Calculations with WC in SIESTA are used to find the pressure at which Cs2LiSbI6 (Fm-3m) has a volume per atom of 33.415 Å³. A deviation of up to 0.300 Å³ is accepted. A run can be set up at 0, 1.5, 3 and 6 GPa, but not at any other setting.

The search starts at 0 GPa. The result is 40.039 Å³.
So far the result is too high. It is known that pressure lowers the volume per atom. This points to 1.5 GPa as the next setting, which gives 37.571 Å³.
A straight line through the last two runs reaches the target at about 4.0 GPa. The nearest available setting is 3 GPa, which gives 35.792 Å³.
A linear estimate from the last two runs points to about 5.0 GPa. The closest setting on offer is 6 GPa. It gives 33.272 Å³.
That lies within the tolerance around the target of 33.415 Å³. The search stops here.